The question is which of 8 crystals of two elements has an effective hole mass of 0.277 mₑ. A tolerance of 0.020 mₑ is allowed. Each candidate is calculated one at a time with r2SCAN+D3(BJ) in GPAW. A separate relaxation with PBE+D3(BJ) gave the crystal structures.

The table gives the band gap for each candidate. These values come from earlier calculations.

```
candidate  structure  band gap (eV)
BeBr2           Ibam           5.94
Bi2Te3          R-3m           0.46
SiC         P6_3/mmc           1.19
GaTe           P-6m2           0.48
GaS            P-6m2           1.83
Bi2Se3          R-3m           0.40
GaS         P6_3/mmc           1.83
GaS              R3m           1.81
```

We limit the rule to crystals of two elements. For these, earlier results show that a larger band gap mostly means a larger effective hole mass. The next candidate is chosen accordingly. The first candidate is Bi2Te3. Its effective hole mass comes out as 0.065 mₑ. Too low. The next candidate needs a larger band gap. We take SiC, at 1.19 eV. The result is 0.644 mₑ. The last two results define a straight line. It reaches the target at a band gap of roughly 0.73 eV. The nearest candidate left is GaTe, at 0.48 eV, which gives 0.185 mₑ. The search ends without a match. The results so far and the search rule place the wanted crystal at a band gap between 0.48 eV and 1.19 eV. None of the untried candidates lies in that range. The closest result is that of GaTe, at 0.185 mₑ.